# Searching crystals that contain hafnium for a specified longitudinal speed of sound

Which of 12 crystals that contain hafnium has a longitudinal speed of sound of 3.524 km/s, within 0.100 km/s, is determined by calculating the longitudinal speed of sound of one candidate at a time with MACE-MPA-0 in MACE 0.3.16. The candidates and their volume per atom, known from earlier calculations, are as follows.

| candidate | structure | volume per atom (Å³) |
|---|---|---|
| ZrHfN2 | C2/m | 11.95 |
| HfTiN2 | P4/nmm | 10.79 |
| Hf3NbO8 | C2/m | 12.66 |
| Hf4SnO10 | C2/m | 10.95 |
| ZrHfCN | P3m1 | 12.44 |
| Hf4Al6CuAu | C2/m | 17.16 |
| Zr3HfC2N2 | Cmmm | 12.42 |
| Hf4CrN5 | I4/m | 11.19 |
| HfTaMoSi6 | P2 | 14.68 |
| Mg7Hf | Fm-3m | 22.65 |
| HfZn3 | I4/mmm | 16.47 |
| HfV3Se8 | P1 | 20.59 |

Within crystals that contain hafnium, earlier results associate a larger volume per atom mostly with a lower longitudinal speed of sound, which guides the choice. For the first candidate, Hf3NbO8, the longitudinal speed of sound comes out as 6.226 km/s. With the value too high, the next choice is HfV3Se8, whose volume per atom of 20.59 Å³ is larger. The calculation gives 3.564 km/s. The value is within the tolerance of the target, so this is the crystal that was looked for, and two runs were needed.